The question is at which pressure the maximum zone-centre phonon frequency without LO shift of InSb (zinc blende) reaches 186.3 cm⁻¹, within 2.0 cm⁻¹. I answered it with r2SCAN calculations in VASP 6.6.1. At the moment the only settings I can compute are 0, 2, 4 and 8 GPa.

At 0 GPa, the first result is 173.6 cm⁻¹. My first run sat at the very end of the available settings. Its value came out too low. So the search can only move in one direction. I ran 2 GPa next. The result is 185.0 cm⁻¹. That is within the tolerance, so the search stops here.